## Lattice parameter c of InCu3Ag2Sn2 (Pm) versus pressure: search for a target value

The lattice parameter c of InCu3Ag2Sn2 (Pm) should reach 6.1526 Å, within 0.0100 Å. The pressure needed for this is found by PET-OMAD-S calculations in UPET 0.3.1. Runs can be made at 0, 1.5, 3 and 4.5 GPa and at no other settings.

Starting at 0 GPa, the result is 6.3375 Å. Because pressure usually shortens the lattice parameters, a value that is too high points to the next setting, 3 GPa. It gives 6.1959 Å.

A straight line through the two latest results meets the target near 3.9 GPa, so 4.5 GPa is run next. It gives 6.1255 Å. None of the available settings meets the target. The results for 3 GPa and 4.5 GPa, which are neighbours, enclose 6.1526 Å but both lie outside the tolerance. Of the two, 4.5 GPa is closer, with 6.1255 Å. Linear interpolation gives an estimate of about 3.9 GPa.

All runs described above, in the order performed:

| pressure (GPa) | c (Å) |
|---|---|
| 0 | 6.3375 |
| 3 | 6.1959 |
| 4.5 | 6.1255 |